Calculations with PET-MAD-S 1.6 in UPET serve to determine the share of As replaced by Sb at which AlInAsP (R3m) reaches a lattice parameter a of 4.23 Å, within 0.01 Å. Calculations can be carried out only at the following settings: 0, 25, 50, 75 and 100 %.

The first run, at 50 %, gives 4.19 Å. The result lies below the target, but one run cannot tell which way to move. At 25 %, the second run gives 4.14 Å.

Next, a linear estimate through the last two runs gives about 70 %, so the run is made at 75 %, the nearest available. It gives 4.23 Å. This is within the tolerance of the target, and the search ends.

The table below gives every run from this study in the order it was carried out.

```
share replaced (%),a (Å)
50,4.19
25,4.14
75,4.23
```